Using GPAW and PBEsol, we search for the strain along the line at right angles to a shortest lattice vector under uniaxial stress at which BiSbTe2Se (single layer) reaches an electron affinity of 4.825 eV within 0.020 eV. Calculations are available only at the following settings: 0, +1.5, +3 and +4.5 %.

We begin at 0 % and obtain 4.476 eV.

Since the opening run sat at an end of the available settings and fell short of the target, the search can move in one direction only. The next candidate is +1.5 %, which yields 4.580 eV.

Next, a straight line through the two latest points suggests about +5.0 %. The nearest available choice, +4.5 %, yields 4.830 eV.

With this result inside the tolerance, the search ends after three runs.